Task: find the biaxial strain in the (001) plane at which the in-plane stress of BiSb3Te4S2 (R3m) reached −1.19 GPa, within 0.10 GPa. Calculations were run with PET-OMat-S+D3(BJ) in UPET. Only the settings -2.4, -1.2, +1.2 and +2.4 % were available for runs.

Started at −1.2 %. Result: −0.69 GPa. Result too high. Because more stretching needs more tensile stress, the search moved to −2.4 %, which returned −1.21 GPa. Target reached at −2.4 % with −1.21 GPa, after two runs. An interpolation between the runs put the exact value of −1.19 GPa at about −2.35 %.